**Finding the biaxial strain in the (001) plane that gives FeS2 (Pnnm) a chosen band gap**

Which biaxial strain in the (001) plane yields a band gap of 0.69 eV (within 0.02 eV) for FeS2 (Pnnm)? We answer with PBEsol calculations in GPAW. A relaxation with PBE provides the crystal structures used here. Only -2, -1, 0, +1 and +2 % are available as settings for the runs.

A first run at 0 % returns 0.80 eV.

The value is too high. A single run cannot show the direction, so a second run at -2 % follows and gives 0.97 eV.

A linear estimate puts the target at about +1.3 %. The closest available setting is +1 %, which yields 0.72 eV.

Still short of the target, we step further to +2 %, which returns 0.64 eV.

Between the neighbouring settings +1 % and +2 % the result passes the target 0.69 eV, but neither run lands within the tolerance. Of the two, +1 % gives the closer value, 0.72 eV. Interpolating linearly, we place the target at roughly +1.4 %.